**Strain along [111] under uniaxial stress required for a given uniaxial stress of C (diamond)**

Target: a uniaxial stress of 25.93 GPa for C (diamond), within 3.00 GPa. Variable: strain along [111] under uniaxial stress. Method: r2SCAN in the unnamed code. For this search, runs are limited to -2.4, -1.2, +1.2 and +2.4 %.

The search starts at +1.2 %, which gives 14.16 GPa. +2.4 % is chosen next because the value so far is too low and more stretching needs more tensile stress. It gives 27.18 GPa.

This meets the target of 25.93 GPa: at +2.4 % the value is 27.18 GPa. The search took two runs. By interpolation, the value would equal 25.93 GPa exactly at about +2.28 %.